LaNbO4 (I4_1/a): solving for the biaxial strain in the (001) plane that yields a given minimum direct gap

This search looks for the biaxial strain in the (001) plane that brings the minimum direct gap of LaNbO4 (I4_1/a) to 4.02 eV within 0.01 eV, using SIESTA with PBE. We started from structures that had been relaxed with PBEsol. Only the following settings are available for runs: -3, -1.5, 0, +1.5 and +3 %.

Running at -3 % first, we obtain 4.31 eV. With the first run at the end of the range already too high, every remaining candidate lies on one side. The workflow picks 0 % and obtains 4.17 eV. Going by a straight line through the two latest results, the target should be at roughly +3.2 %. So we take +3 %, the nearest available, and obtain 4.02 eV. The result falls within the tolerance, which completes the search.